Finding a target surface energy within films with (0001) faces

Here I try to find, out of 11 films with (0001) faces, one whose surface energy is 1.3 J/m² within 0.1 J/m². Each candidate is calculated separately with WC in SIESTA 5.4.2.

The table gives the mean nearest-neighbour distance of each candidate, taken from earlier calculations.

| candidate | crystal structure | film | mean nearest-neighbour distance (Å) |
|---|---|---|---|
| Fe3Ni2(0001) | R-3m | 8.1 Å | 2.3225 |
| GeO2(0001) | P3_121 | 9.4 Å | 1.7679 |
| Li3Ag(0001) | P6_3/mmc | 9.3 Å | 2.7434 |
| In2O3(0001) | R-3c | 4.9 Å | 2.0523 |
| Rh2O3(0001) | R-3c | 7.0 Å | 1.9700 |
| Si3N4(0001) | P6_3/m | 7.3 Å | 1.6901 |
| Ti2O3(0001) | R-3c | 4.6 Å | 1.8718 |
| Pb(0001) | hcp | 14.6 Å | 3.4320 |
| Ga2Se3(0001) | R-3c | 8.8 Å | 2.5801 |
| Ag3Sn(0001) | P6_3/mmc | 9.5 Å | 2.9322 |
| CoNi2(0001) | P-3m1 | 6.0 Å | 2.4158 |

Among films with (0001) faces, those with a larger mean nearest-neighbour distance have mostly shown a lower surface energy in earlier results. I relied on this when selecting candidates.

1. My first calculation is for Ag3Sn(0001) and gives 0.8 J/m².
2. The last result falls short, so I turn to Ga2Se3(0001), whose mean nearest-neighbour distance of 2.5801 Å is smaller. This gives 0.0 J/m².
3. Contrary to the rule of thumb, Ga2Se3(0001) took the value further from the target. The mean nearest-neighbour distance clearly does not decide everything, and I go on. To bring the value up, I pick Ti2O3(0001), with a smaller mean nearest-neighbour distance (1.8718 Å), and get 1.4 J/m².

It matches the target of 1.3 J/m², so the search ends with this crystal.